Here the task is to find which share of Sn replaced by Hf gives SiSn3O8 (R-3) a formation energy of -2.2985 eV/atom, within 0.0700 eV/atom, and PBEsol calculations in SIESTA do the work. Now, runs can be done at 0, 33.3, 66.7 and 100 %, but not at any other setting.

Beginning at 100 %, the result is -3.3014 eV/atom. An extreme setting was tried first, and its value is too low. The search therefore moves to the remaining side, starting with 33.3 %, which yields -2.3045 eV/atom. That is close enough, and with two runs made the search is finished.